The aim was to find the share of Pt replaced by Pd at which PtGe (Pnma) has a lattice parameter c of 6.0935 Å, to within 0.0030 Å, using LDA calculations in VASP. Calculations are available only at 0, 25, 50, 75 and 100 %, so the answer is limited to these settings.

Starting at 50 %, we obtain 6.1013 Å. The value is above the target, but a single run gives no direction, so we tried 0 % next and obtained 6.0662 Å. Between 0 % and 50 % the value passes the target, so 25 % is chosen next. The result is 6.0868 Å. Since the target of 6.0935 Å lies between the results for 25 % and 50 %, which are neighbours among the available settings, and neither is within the tolerance, the search finds no suitable setting. The best is 25 % with 6.0868 Å. A straight line through both results meets the target near 37 %.